Using vdW-DF-C09 in SIESTA, we calculate the effective electron mass of one candidate after another from 8 crystals of four elements until one comes within 0.1 mₑ of 2.3 mₑ. The geometries were not relaxed with the method used here but beforehand with rev-vdW-DF2.

Earlier calculations give the band gap for every candidate, as set out in the following table.

```
candidate,structure,band gap (eV)
Sr2TaBiO6,Pmm2,1.740
Ba2TaBiO6,Pmm2,1.838
GeSnBi4Te8,C2/m,0.433
GaB3P2N2,R3m,0.693
WMo3Te5Se3,P3m1,0.351
TaSn2BiO6,Pmm2,1.520
Ca2TaBiO6,Pmm2,1.536
W2Mo2TeSe7,P3m1,0.605
```

The choice is guided by earlier results for crystals of four elements, in which those with a larger band gap mostly have a larger effective electron mass as well.

The search begins with Ca2TaBiO6, for which the calculation gives 2.0 mₑ.

That is too low, so the next candidate is a crystal with a larger band gap: Sr2TaBiO6, whose band gap is 1.740 eV. It gives 2.3 mₑ.

This crystal meets the requirement, and the search is complete.